Among 12 crystals that contain silver, the task is to identify a crystal whose net spin moment per atom equals 0.7 μB within 0.1 μB. Each candidate in turn is calculated with PBEsol in SIESTA. Structural relaxation had been carried out with PBE before the properties were calculated. The following table collects the density of states near the Fermi level of every candidate, taken from earlier calculations.

| candidate | structure | DOS within 0.2 eV of the Fermi level (states/eV per atom) |
|---|---|---|
| K2NiAgF6 | Fm-3m | 0.192 |
| CoAgSnSb | Pmn2_1 | 0.656 |
| K2MnAgF6 | Fm-3m | 0.219 |
| AlCoAg | P3m1 | 0.797 |
| VAg3 | Cu3Au type | 0.710 |
| Co2Ag3 | R-3m | 1.045 |
| MgCoAgSb | Pmn2_1 | 0.596 |
| K2CoAgF6 | Fm-3m | 0.980 |
| Fe2Co3Ag3 | P4mm | 0.799 |
| InCoAgSb | Pmn2_1 | 0.623 |
| Cd3CoAgAu3 | P4mm | 0.561 |
| Fe2Ni3Ag3 | P4mm | 1.157 |

Earlier results for crystals that contain silver indicate that a higher density of states near the Fermi level mostly goes together with a larger net spin moment per atom. The choice of candidates was based on this.

The first calculation is made for CoAgSnSb and gives 0.1 μB. The value falls short of the target, and the search therefore moves to a higher density of states near the Fermi level. For Co2Ag3, with a density of states near the Fermi level of 1.045 states/eV per atom, the result is 0.7 μB. This value meets the target within the tolerance, so this crystal is the one being looked for.